WS2 (single layer): reaching a target lattice parameter a by varying the share of S replaced by Se

This entry searches for the share of S replaced by Se at which WS2 (single layer) has a lattice parameter a of 3.244 Å, within 0.007 Å. All runs use rev-vdW-DF2 in VASP 6.6.1. Runs are available only at 0, 16.7, 66.7, 83.3 and 100 %.

At 16.7 %, the first run gives 3.185 Å.
This is below the target. To find the direction, a second run is made at 83.3 %. It gives 3.272 Å.
A linear estimate from the last two runs puts the target at about 62 %. The next run is at 66.7 %, the nearest setting. Result: 3.248 Å.
This meets the target of 3.244 Å. No further runs.

Runs, in the order made:

| share replaced (%) | a (Å) |
|---|---|
| 16.7 | 3.185 |
| 83.3 | 3.272 |
| 66.7 | 3.248 |